I searched for the strain along [100] under uniaxial stress that gave Mg3Te2Se (Imm2) a minimum direct gap of 2.185 eV within 0.007 eV, calculating each setting with PBEsol in VASP. The calculations could only be run at -1.5, 0, +1.5 and +3 %.

Starting at 0 %, I got 2.101 eV.

This was too low. With only one result I could not tell which way to move, so the second run was at +1.5 %, giving 2.152 eV.

A straight line through the last two runs reached the target at about +2.5 %. The nearest available setting was +3 %, which gave 2.185 eV.

That was within the tolerance of the target, so the search stopped there.

All runs mentioned so far are collected below in the order they were carried out.

```
strain (%)  minimum direct gap (eV)
0                             2.101
1.5                           2.152
3                             2.185
```